We look for the pressure at which Al2GaAs3 (Imm2) has a change in volume per atom of -7.409 %, within 0.300 %, using GFN1-xTB in tblite. Keep in mind that runs can be done only at 1.5, 3, 4.5 and 6 GPa.

Starting at 1.5 GPa, we get -2.209 %.

Since the first run already used a setting at the edge of the range and gave too high a value, only one direction is left. The run with 4.5 GPa gives -5.855 %.

From the last two runs, a linear estimate places the target at about 5.8 GPa. At 6 GPa, the nearest available setting, we obtain -7.402 %.

This is within the tolerance, so the search ends here.